# Setting the minimum direct gap of TiSiN2O (Cc) with the biaxial strain in the (010) plane: a worked example

Here is our question. At which biaxial strain in the (010) plane does the minimum direct gap of TiSiN2O (Cc) reach 2.552 eV, within 0.010 eV? We answer it with PBEsol calculations in SIESTA. Keep in mind that only a few settings are available. They are -1.2, 0, +1.2 and +2.4 %.

First we try 0 %. We obtain 2.493 eV. This value is too low. One run does not tell us which way to go. So we make a second run at −1.2 %, which gives 2.555 eV. That is what we wanted. The target of 2.552 eV is reached within the tolerance, and the search ends after two runs.